This entry tracks a search for the biaxial strain in the (001) plane that brings the mean nearest-neighbour distance of ZrTiO4 (I-4m2) to 2.004 Å, within 0.001 Å, using PBE calculations in CP2K. Bear in mind that we can only look at -1, 0, +1 and +2 %, since those are the settings for which runs can be done here.

A first calculation at 0 % yields 2.001 Å. The value so far is too low. Since stretching a crystal usually moves its atoms apart, the next setting to try is +1 %, which gives 2.004 Å. The search is finished: the result lies within the tolerance, reached in two runs.